This search looked for a crystal among 8 films with (110) faces whose ionisation energy was 5.0 eV to within 0.1 eV. Each candidate was calculated separately with RPBE+D3 in GPAW 26.7.0. All structures used here had been relaxed beforehand with PBEsol. Values of band gap for each candidate, taken from earlier calculations, were as follows.

```
candidate,crystal structure,film,band gap (eV)
SiO2(110),I-42d,7.1 Å,4.2
MgO(110),rock salt,13.4 Å,2.2
InP(110),–,"8 Å, P at the surface",1.4
AlSb(110),zinc blende,10.9 Å,0.5
In2SbP(110),–,"8 Å, Sb at the surface",0.6
Rb3I2Br(110),P4/mmm,12.1 Å,3.5
BaTe(110),rock salt,19.7 Å,1.3
InAs(110),zinc blende,4.3 Å,1.6
```

Candidates were picked using a trend seen in earlier results for films with (110) faces, where those with a larger band gap mostly showed a higher ionisation energy. The search began with BaTe(110), whose ionisation energy came out as 3.9 eV. The result was below the target, so the next candidate had a larger band gap. This was InAs(110) (1.6 eV), which gave 5.0 eV. With a result within the tolerance around the target of 5.0 eV, this crystal was taken as the match after two runs.